Out of 14 crystals of three elements, we want one whose mean nearest-neighbour distance comes to 1.784 Å, with a tolerance of 0.040 Å. The mean nearest-neighbour distance is computed with vdW-DF-C09 in SIESTA, one candidate after another. The following table gives the known mean atomic mass for each candidate.

```
candidate	mean atomic mass (u)
Tl2MoO6 (P-31m)	66.74
In3Sb2As (Imm2)	110.48
TiSi3O8 (C2/m)	21.68
BiSbTe3 (R3m)	142.71
Sr2SnO4 (I4/mmm)	51.14
ZrTiGe2 (Pmn2_1)	71.09
PbSnS2 (P4/mmm)	97.51
SiSn2Pb (Cm)	118.18
YAl2Si2 (P-3m1)	39.81
Ge3Sn3N8 (Pm)	49.01
Pt2TeSe3 (P3m1)	125.78
Ni3Sn3Sb (Cm)	93.42
Mg2SeS (P3m1)	39.91
Ga5SbAs4 (R3m)	77.01
```

For crystals of three elements, earlier results suggest that the mean atomic mass and the mean nearest-neighbour distance rise together: a higher mean atomic mass mostly means a larger mean nearest-neighbour distance. The choice of candidate follows this rule.

The first candidate is Ni3Sn3Sb, and its mean nearest-neighbour distance comes out as 2.583 Å.

We are above the target. The next crystal, TiSi3O8, has a lower mean atomic mass (21.68 u) and gives 1.801 Å.

This crystal meets the target of 1.784 Å within the tolerance, so we stop after two runs.